The question is at which pressure the volume per atom of Ti2MoN3 (P-3m1) reaches 9.59 Å³, within 0.03 Å³. Calculations with MACE-MPA-0 in MACE 0.3.16 answer it. Calculations can be performed at 0, 5, 10 and 20 GPa and at no other setting.

The first run is made at 0 GPa. It gives 9.79 Å³.

Status: the value is too high. Known relation: pressure lowers the volume per atom. Next setting: 10 GPa. Result: 9.45 Å³.

Drawing a straight line through the last two runs puts the target at about 5.9 GPa. The run is made at 5 GPa, as close as possible. It gives 9.61 Å³.

At 5 GPa the value is 9.61 Å³. This is close enough to 9.59 Å³. In total, three runs were made.